At which pressure does the lattice parameter b of KHf2AsO6 (Amm2) reach 5.61 Å, within 0.01 Å? Calculations with PET-MAD-S 1.6+D3(BJ) in UPET 0.3.1 answer this. Calculations can be run at 0, 3, 6 and 9 GPa and at no other settings.

Starting at 0 GPa, the result is 5.69 Å.

With the value too high, the search moves toward 6 GPa because pressure usually shortens the lattice parameters. That run gives 5.64 Å.

The linear estimate from the last two runs is about 9.6 GPa. The next run uses the nearest available setting, 9 GPa, and gives 5.61 Å.

That is close enough to 5.61 Å, and no further runs are made.